Finding the pressure at which NbCo2 (P6_3/mmc) has the desired density of states near the Fermi level

This search concerns NbCo2 (P6_3/mmc): which pressure brings its density of states near the Fermi level to 1.375 states/eV per atom, within 0.006 states/eV per atom? Each run is a calculation with r2SCAN in GPAW 26.7.0. Runs may be made at 0, 5, 10 and 20 GPa. No other settings are possible.

The initial run at 0 GPa gives a value of 1.410 states/eV per atom.

The first value, obtained at the extreme setting, exceeds the target. Only one side is left open, and the next run, with 5 GPa, gives 1.377 states/eV per atom. Since this is within the tolerance, the search is closed, having taken two runs in total.